# Screening crystals that contain aluminium for a target Debye temperature

Which of 13 crystals that contain aluminium has a Debye temperature of 658.12 K, to within 20.00 K? The Debye temperature is calculated with PET-OMAD-S+D3(BJ) in UPET 0.3.1, one candidate at a time. The known mean atomic masses of the candidates are these.

```
candidate,mean atomic mass (u)
GaAlP2 (R3m),40
Sc3Al3In2N8 (Cm),35
AlN (NiAs type),20
YAl4GaN6 (Cm),29
Al2InSb2As (I-4m2),81
AlGa2As2N (I-4m2),55
AlInAsP (Pmm2),62
AlIn2P3 (P3m1),58
Al5In3As4P4 (P1),56
Al5As2P3 (I-4m2),38
Al2In4B2Sb3As5 (C2),80
Al2B2AsP3 (Amm2),30
Al5GaP4N2 (Cm),30
```

Earlier results for crystals that contain aluminium show that those with a higher mean atomic mass mostly have a lower Debye temperature. We use this to guide the choice.

The first candidate is Al2InSb2As, whose Debye temperature comes out at 240.39 K. The target has not been reached, and so the next choice is GaAlP2, with a lower mean atomic mass (40 u). This gives 444.89 K. To bring the value up, we move to AlN, whose mean atomic mass of 20 u is lower. Its result is 1143.39 K. A straight line through the last two results puts the target at a mean atomic mass of about 34 u. Of the candidates left, Sc3Al3In2N8 (35 u) comes nearest, and it gives 655.01 K. With this result we have found the crystal sought, and the search ends.